How the lattice parameter a of ZnPt2Sn (F-43m) depends on pressure: status of the search

The question for ZnPt2Sn (F-43m) is at which pressure its lattice parameter a reaches 6.33 Å, within 0.01 Å. I am answering it with PBEsol calculations in VASP. My runs are restricted to 0, 4, 8, 12 and 16 GPa.

At 0 GPa I get 6.39 Å.

The value so far was too high. Since pressure usually shortens the lattice parameters, I moved to 8 GPa, on the side this points to, and obtained 6.30 Å.

Drawing a straight line through the last two results, I estimate the target at roughly 5.3 GPa. I ran the closest available setting, 4 GPa, and got 6.34 Å.

This result lies within the tolerance, and I ended the search at this point.